Among 13 films with (11-20) faces, I search for an ionisation energy of 5.782 eV within 0.080 eV, using PBEsol in GPAW for one candidate after another. The calculations start from structures previously relaxed with PBE. The table gives the band gap of each candidate, taken from earlier calculations.

| candidate | crystal structure | film | band gap (eV) |
|---|---|---|---|
| CdSnTe3(11-20) | R3m | 4.4 Å | 1.1 |
| Si2GeSn(11-20) | R3m | 4.1 Å, H-capped | 2.0 |
| MnCdS2(11-20) | R3m | 8.2 Å | 0.5 |
| InAlSb2(11-20) | R3m | 9.1 Å | 0.8 |
| InBP2(11-20) | R3m | 3.7 Å | 1.1 |
| Mg2SeS(11-20) | P3m1 | 10.4 Å | 2.9 |
| SrCaCu2Sb2(11-20) | P-3m1 | 9.0 Å | 0.4 |
| AlGaAsN(11-20) | R3m | 3.6 Å | 2.0 |
| MgZnO2(11-20) | P3m1 | 9.9 Å | 1.9 |
| ScAlN2(11-20) | – | 9 Å, Al at the surface | 0.9 |
| CdTe(11-20) | wurtzite | 11.7 Å | 1.3 |
| InN(11-20) | wurtzite | 3.6 Å | 1.1 |
| Mg3TeSeS(11-20) | P3m1 | 8.6 Å | 2.2 |

In earlier results for films with (11-20) faces, the ionisation energy mostly rises with the band gap, so a larger band gap points to a higher ionisation energy. I picked candidates on that basis.

I start with CdTe(11-20), whose ionisation energy comes out at 5.410 eV. The result is too low. I move to a larger band gap and try MgZnO2(11-20) (1.9 eV), which gives 5.856 eV. With this result, the search is complete. This is the crystal I was after.